In4SbAs2P (Amm2): the strain along [010] under uniaxial stress is sought at which the uniaxial stress equals −1.08 GPa within 0.10 GPa. Runs use PBE in the unnamed code. Runs are available only at -1.6, -0.8, +0.8 and +1.6 %.

The first run, at −0.8 %, gives −0.54 GPa. The result so far is too high, and more stretching needs more tensile stress. This points to −1.6 %, which gives −1.09 GPa. This meets the target of −1.08 GPa within tolerance, so no further runs are needed.